At what biaxial strain in the (001) plane does TiGa3 (I4/mmm) reach a density of 7.15 g/cm³, within 0.01 g/cm³? I addressed this with a series of LDA calculations in CP2K. Calculations can be carried out only at the following settings: -0.5, 0, +0.5 and +1 %.

I began at 0 % and obtained 7.19 g/cm³. Given that stretching a crystal usually lowers its density, and that the value so far was too high, the appropriate next setting was +1 %. At this setting I found 7.09 g/cm³. A linear estimate from the last two runs places the target near +0.40 %. I therefore ran at +0.5 %, the closest setting available, and obtained 7.14 g/cm³. This lies within the tolerance around the target of 7.15 g/cm³, so I ended the search after three runs.